This section searches for the strain along [001] under uniaxial stress that brings the transverse strain of Ge2Se3S (C2) to 0.17 %, within 0.03 %. All runs use r2SCAN in the unnamed plane-wave code. Our runs are limited to the settings -1.6, -0.8, +0.8 and +1.6 %.

The search starts at +0.8 %, where the result is -0.13 %. So far the result is too low. We know that a crystal that is stretched in one direction usually shrinks across it. This points to -0.8 %, which yields 0.16 %. This meets the target of 0.17 % within the tolerance, and the search finishes after two runs.